### Finding the pressure that gives ZrTiO4 (P-4m2) a target mean nearest-neighbour distance

We look for the pressure at which ZrTiO4 (P-4m2) has a mean nearest-neighbour distance of 1.9768 Å, within 0.0006 Å, using PET-MAD-S 1.6 calculations in UPET 0.3.1. Calculations are available only at the following settings: 0, 3, 6 and 12 GPa.

Starting at 0 GPa, the run gives 1.9799 Å. So far the result is too high. It is known that pressure usually brings the atoms closer together. The search therefore continues with 3 GPa and obtains 1.9772 Å. With this value inside the tolerance, no further runs are needed.